The target was an effective hole mass of 1.98 mₑ, within 0.01 mₑ, for Li2TaNbO6 (R3), to be reached by choosing the shear strain between [1-100] and [11-20]. The calculations were done with PBE in SIESTA. The crystal structures had been relaxed with PBEsol before these calculations. The calculations could be set up only at the following settings: 0, +1.5, +3 and +4.5 %.

The first calculation was done at 0 % and gave 2.05 mₑ. The value from the first run, made at the edge of the available settings, was too high. This left settings on one side only. +1.5 % came next and gave 1.98 mₑ. This met the target: at +1.5 % the value was 1.98 mₑ, after two runs in all.